The question addressed here is which of 12 crystals that contain cobalt has a density of 8.8 g/cm³, within 0.2 g/cm³. The density is calculated with MACE-MPA-0 in MACE, one candidate at a time.

The table below lists the candidates together with their mean atomic masses, which are already known.

\begin{tabular}{lr}
\hline
candidate & mean atomic mass (u) \\
\hline
Sr3Co2O6 (R-3c) & 43.34 \\
Co2Cu3 (Immm) & 61.70 \\
MnFeCo2Ni4 (Pmm2) & 57.93 \\
TmCo2Si2 (I4/mmm) & 68.59 \\
FeCo6Pt (P4/mmm) & 75.57 \\
CoRh (P-6m2) & 80.92 \\
Nb2Co7Mo4 (R3m) & 75.55 \\
Co2Pt (CdI2 type) & 104.32 \\
Al2InFe3Co6 (Immm) & 57.49 \\
HfFeCoNi (Pmm2) & 87.99 \\
CoF2 (rutile) & 32.31 \\
Co6NiRh (Pmm2) & 64.40 \\
\hline
\end{tabular}

Earlier results for crystals that contain cobalt show that those with a higher mean atomic mass mostly have a higher density. This guides the choice of candidates.

For Co6NiRh, the first candidate, the calculated density is 9.3 g/cm³.

Since the value is too high, a candidate with a lower mean atomic mass follows, namely Co2Cu3 with 61.70 u. The calculation gives 8.9 g/cm³.

This identifies the crystal sought, after two runs.